This section seeks the pressure for which InNiAu2Sn (P3m1) attains a volume per atom of 19.79 Å³, allowing a deviation of 0.06 Å³. The volume per atom is calculated with PBE using VASP 6.6.1. Runs were possible at 0, 1.5, 3 and 4.5 GPa only, and the discussion below is confined to these settings.

As a starting point, the calculation at 0 GPa gives 20.63 Å³. At 1.5 GPa, the calculation gives 20.24 Å³. This setting was selected because the preceding value was too high and because pressure lowers the volume per atom. A linear estimate based on the last two runs places the target near 3.2 GPa. The closest setting that can be used is 3 GPa, and there the result is 19.90 Å³. The last step moved the value in the right direction but not far enough. The next calculation is therefore made further on, at 4.5 GPa, and gives 19.60 Å³. No available setting reproduces the target of 19.79 Å³ within the tolerance. The target lies between the results for the neighbouring settings 3 GPa and 4.5 GPa, yet neither is sufficiently close. The nearer of the two is 3 GPa, with 19.90 Å³, and a linear interpolation between the two results reaches the target at approximately 3.6 GPa.